The task was to set the pressure so that Rb (bcc) had a density of 2.784 g/cm³, within 0.080 g/cm³. Calculations with AM05 in VASP answered it. We could run the calculations at 0, 1.5, 3, 4.5 and 6 GPa and at no other settings.

A first run at 3 GPa came out at 2.501 g/cm³. We had a value that was too low. The physics was clear: pressure raises the density. So 6 GPa came next. Its result was 3.067 g/cm³. A straight line through the last two runs reached the target at about 4.5 GPa. The nearest available setting was 4.5 GPa. It gave 2.801 g/cm³. The target was 2.784 g/cm³, and this result fell within the tolerance. The search ended.